## Pressure and the Drude plasma energy of W (bcc)

The task is to find the pressure at which W (bcc) has a Drude plasma energy of 8.34 eV, within 0.03 eV. The runs use PBEsol in Elk 10.4.9. Only the following settings are available: 0, 5, 10 and 15 GPa.

First run: 0 GPa, giving 7.83 eV. The first run used a setting at one end of the range. Its result was too low. Only settings on one side remain. The next run uses 5 GPa and gives 8.01 eV.

The last two runs define a straight line. It hits the target near 14.2 GPa. The run at 15 GPa, the nearest setting, gives 8.33 eV. The target was 8.34 eV. This result is within the tolerance, so the search ends.